### The shear strain between [010] and [100] at which Cs2Pb2BrCl5 (Cmmm) attains a prescribed minimum direct gap

The aim is to find the shear strain between [010] and [100] at which the minimum direct gap of Cs2Pb2BrCl5 (Cmmm) reaches 1.785 eV within 0.007 eV. Each run uses PBEsol in VASP. Only the settings 0, +1.5, +3 and +4.5 % are available for calculation.

The first run, at 0 %, gives 1.879 eV.

A value that is too high at the end of the range leaves only one direction open. This was the case for the first run. The next run used +3 %. The calculation gave 1.805 eV.

A linear estimate gives about +3.8 %. The nearest setting that can be used is +4.5 %. It gives 1.768 eV.

The search stops at the neighbouring settings +3 % and +4.5 %. The target of 1.785 eV lies between the two results. Neither of them is within the tolerance. We report +4.5 % as the closest, with 1.768 eV. A straight-line estimate between the two gives about +3.8 %.

The table below summarizes the runs described above in their original sequence.

\begin{tabular}{lr}
\hline
strain (\%) & minimum direct gap (eV) \\
\hline
0 & 1.879 \\
3 & 1.805 \\
4.5 & 1.768 \\
\hline
\end{tabular}